# Maximum atomic spin moment of Ca2FeSbO6 (P2_1/m) as a function of pressure

Calculations with PBE in Quantum ESPRESSO are used to find a suitable pressure for Ca2FeSbO6 (P2_1/m). The target is a maximum atomic spin moment of 3.56 μB. The tolerance is 0.01 μB. Only the settings 0, 1.5, 3 and 4.5 GPa are available for runs.

A first calculation is made at 0 GPa. It returns 3.71 μB.

An extreme setting was used first. Its result is too high. This leaves the settings on one side only. The workflow selects 1.5 GPa from them and obtains 3.66 μB.

The last two results define a straight line. This line meets the target at about 4.5 GPa. The next run uses the nearest setting, 4.5 GPa, and gives 3.56 μB.

This meets the tolerance. The workflow ends the search.